We want to find the strain along [0001] under uniaxial stress at which the mean nearest-neighbour distance of CdHgS2 (P3m1) comes to 2.5811 Å, to within 0.0006 Å, and use PBE calculations in SIESTA for this purpose. It is worth keeping in mind that the runs are limited to a fixed set of settings, namely -2, -1, 0, +1 and +2 %.

At 0 %, the starting point, the result is 2.5841 Å. Our current result is too high. We know from physics that stretching a crystal usually moves its atoms apart. This points to −2 % as the next setting, and the calculation gives 2.5783 Å. Drawing a straight line through the last two results, we expect the target near −1.0 %. We run the closest available setting, −1 %, and obtain 2.5814 Å. The result therefore meets the target of 2.5811 Å within the tolerance, and we end the search.